## Finding the share of Mg replaced by Ba at which MgO (rock salt) reaches a target lattice parameter a

At which share of Mg replaced by Ba does the lattice parameter a of MgO (rock salt) reach 5.370 Å, within 0.070 Å? Calculations with r2SCAN in VASP are used to find it. The available settings are 0, 25, 50, 75 and 100 %, and runs at any other setting are not possible.

The first run, at 25 %, gives 4.765 Å. This is under the target. A second point is needed to see which way to move, so the next run is at 50 %: 5.110 Å.

From the last two runs, a linear estimate gives roughly 69 %. The closest setting that can be used is 75 %. It yields 5.354 Å. 75 % is the answer, with a result of 5.354 Å.